Selecting a crystal with a prescribed formation energy from crystals of space group P1

Among 14 crystals of space group P1, the aim is to find one whose formation energy equals -0.79 eV/atom to within 0.10 eV/atom. Candidates are calculated one after another with PBEsol in the unnamed code. The table below lists the volume per atom of every candidate, taken from earlier calculations.

```
candidate,volume per atom (Å³)
ZnBe2Cd3S6,19.7
LuScSiGeO7,12.4
ZrSi3Ge2O12,14.1
Sn4P4IBr3,28.2
MgZnIn3Cd3,21.6
Al2Ga4As3P3,21.4
AlGaIn2AsP3,23.3
SiO2,17.2
Al4Ga2Sb3AsP2,24.7
ScAlGa2O6,10.8
Cs4ZrHfI7Br5,39.8
Li2H6SeSO10,9.9
Sr4Ca2Li3Pt3,30.0
Si6Ge3Sn2C,20.5
```

The choice of candidates is guided by earlier results for crystals of space group P1, in which a larger volume per atom mostly coincides with a higher formation energy.

The search starts with SiO2, whose formation energy comes out as -2.82 eV/atom.

To raise the value, the next candidate is Sr4Ca2Li3Pt3, with a larger volume per atom of 30.0 Å³. Its result is -0.45 eV/atom.

A linear estimate from the last two results puts the target near a volume per atom of 28.2 Å³. The nearest remaining candidate is Sn4P4IBr3 (28.2 Å³), which yields -0.17 eV/atom.

The result for Sn4P4IBr3 moved away from the target, against the rule of thumb, so the volume per atom does not account for everything. The search continues. Because the result is too high, AlGaIn2AsP3 is calculated next. Its volume per atom of 23.3 Å³ is smaller, and it yields -0.31 eV/atom.

This result is too high, so the next candidate has a smaller volume per atom: ZnBe2Cd3S6, with 19.7 Å³. It gives -0.79 eV/atom.

This is the crystal that was looked for, and the search ends.